This part of the data set records a search for the pressure that brings the volume per atom of InCuSn (P4mm) to 19.7 Å³, to within 0.1 Å³, using calculations with PET-OMAD-S in UPET. Because runs are possible only at 0, 1, 2 and 4 GPa, any setting outside this list lies beyond what the data set can address.

At 0 GPa, the starting point, the calculation yields 20.4 Å³.

The value so far was too high, and since pressure lowers the volume per atom, the search moved to 1 GPa, which gave 20.0 Å³.

From a straight line through the previous two points, the target should lie at about 1.8 GPa. The run at 2 GPa, the closest setting available, returns 19.7 Å³.

This meets the target of 19.7 Å³ within the tolerance, and the search stopped after three runs in total.